Our target is a formation energy of −0.59 eV/atom, with a tolerance of 0.10 eV/atom, somewhere among 13 crystals of space group P-4m2. We calculate the candidates one by one with PBEsol in VASP 6.6.1. We already have the mean atomic mass for all candidates, as listed here.

```
candidate	mean atomic mass (u)
Li4Ti2SiPbO10	28.8
Zr2GeSnO8	41.8
InBiSb2	141.8
MgHgSe2	95.7
VFeNi3Pd3	75.3
SiGeSnPb	106.7
VFeN2	33.7
Ga2PN	46.1
Hf8N5	115.2
Zr2CuAgSi4	58.3
TlCuSnN2	82.9
Zr3SiO8	35.8
GaAlN2	31.2
```

In earlier results for crystals of space group P-4m2, the formation energy has mostly been higher where the mean atomic mass is higher, so the mean atomic mass serves as a guide for picking candidates.

First up is TlCuSnN2, with a result of 0.63 eV/atom. The target lies below this result, so the search continues with Zr2GeSnO8, which has a lower mean atomic mass of 41.8 u. It yields −2.49 eV/atom. Too low, so we choose a higher mean atomic mass. The next candidate is VFeNi3Pd3 (75.3 u), which gives −0.12 eV/atom. A straight line through the last two results puts the target at a mean atomic mass of about 68.7 u. Of the candidates left, Zr2CuAgSi4 comes nearest (58.3 u), and it gives −0.52 eV/atom. Its result is within the tolerance, so the search stops here with this crystal as the answer.